**Screening crystals that contain gallium by band gap**

Our target is a band gap of 0.8 eV, within 0.1 eV, among 13 crystals that contain gallium. The band gap is calculated one crystal at a time with TPSS in VASP 6.6.1. The crystal structures had been relaxed beforehand, using PBEsol.

Each candidate's mean atomic mass is known in advance, and the table lists it.

```
candidate   structure  mean atomic mass (u)
ScAlGaInO6         Cm                    35
CsGaTeO          Pmm2                    87
AlGa7As8        P-4m2                    70
GaIn4Sb2P3        R3m                    87
Ga2TeS           Ima2                    75
ScGaN2           P3m1                    36
Ga3InSbAs3       Amm2                    84
AlGaCO           P3m1                    31
LaYGa2S6       P4/mmm                    56
Ga2In3P5         Imm2                    64
Al3Ga2InP6       P31m                    43
YSc6Ga3N10         Pm                    35
Ba2YGaS5       Cmc2_1                    66
```

Earlier results for crystals that contain gallium show that those with a higher mean atomic mass mostly have a smaller band gap. We use this to guide the choice. Starting with ScAlGaInO6, we get 2.6 eV. The value is too high. Going to a higher mean atomic mass, the next candidate is Ga2TeS at 75 u, giving 0.0 eV. A linear estimate from the last two results points to a mean atomic mass of roughly 63 u. The closest remaining candidate is Ga2In3P5, at 64 u, which gives 1.1 eV. Drawing a straight line through the two latest results, we expect the target near a mean atomic mass of 67 u. We take Ba2YGaS5 (66 u) and get 1.8 eV. The result for Ba2YGaS5 moved away from the target, against the rule of thumb, so the mean atomic mass is not all that counts. We carry on with the search. Since the result is above the target, we pick AlGa7As8, with a higher mean atomic mass of 70 u. Result: 0.8 eV. That matches 0.8 eV within the tolerance, so this crystal is our answer.